### Screening crystals that contain molybdenum for a given mean nearest-neighbour distance

Using PBEsol in GPAW, we calculate the mean nearest-neighbour distance of 12 crystals that contain molybdenum one by one until a value of 2.730 Å, within 0.030 Å, is found. The table below gives the known mean atomic mass for every candidate.

| candidate | structure | mean atomic mass (u) |
|---|---|---|
| Cr2MoB12 | Immm | 21.98 |
| LaMoP3 | Ama2 | 65.56 |
| TiMoS5 | Pmn2_1 | 43.45 |
| Nb2WMoO8 | Pmmm | 49.47 |
| TaWMo3P5 | P3m1 | 80.75 |
| VW2MoSi8 | Cmmm | 61.60 |
| BaMoS3 | P6_3/mmc | 65.89 |
| NbMoS4 | Cmmm | 52.85 |
| WMo6C7 | P-6m2 | 60.26 |
| VMoO5 | I4mm | 32.41 |
| TiTaW2Mo4 | P4/mmm | 122.54 |
| TiMoS4 | Cmmm | 45.34 |

The choice of candidates follows a trend from earlier results for crystals that contain molybdenum: a higher mean atomic mass mostly comes with a larger mean nearest-neighbour distance.

The calculation begins with BaMoS3 and yields 2.603 Å.

This is below the target, so a crystal with a higher mean atomic mass is next: TaWMo3P5, with 80.75 u. It gives 2.451 Å.

The result for TaWMo3P5 does not follow the expected trend and moves away from the target. The mean atomic mass is therefore not the sole influence, and further candidates are calculated. Being below the target, the result calls for a higher mean atomic mass. The next candidate, TiTaW2Mo4 at 122.54 u, gives 2.724 Å.

With a result matching 2.730 Å, this crystal is the one sought, identified after three runs.